## Which biaxial strain in the (10-10) plane gives the wanted volume per atom for YRu3Si2 (P6/mmm)

This search looks for the biaxial strain in the (10-10) plane that gives YRu3Si2 (P6/mmm) a volume per atom of 16.04 Å³. The tolerance is 0.03 Å³. Each run uses PET-MAD-S 1.6 in UPET 0.3.1. Only -2, -1, 0, +1 and +2 % can be used. Other settings are not available for runs.

The first run is at 0 %. It gives 15.86 Å³. So far the result is too low. Since stretching a crystal usually gives it more volume, the search moves to +2 %. That run gives 16.23 Å³. A straight line through the last two runs reaches the target at about +1.0 %. The nearest available setting is +1 %. It gives 16.03 Å³. That is close enough to 16.04 Å³. No further runs are needed.